In this section, the strain along [100] under uniaxial stress was sought at which the mean nearest-neighbour distance of B3AsN2 (I-4m2) reached 1.6887 Å to within 0.0010 Å. The runs were made with GFN1-xTB in tblite. Calculations could be performed at -3, -2, -1 and 0 %, and at these settings alone.

A first run was made at 0 %. It gave 1.7113 Å.

The current result was too high. As stretching a crystal usually moves its atoms apart, the setting was moved to -1 %, where the value came out at 1.7052 Å.

The last two runs, joined by a straight line, pointed to about -3.7 %. The next run was therefore made at -3 %, the nearest setting available, and gave 1.6892 Å.

This result met the target of 1.6887 Å within the tolerance, which ended the search after three runs.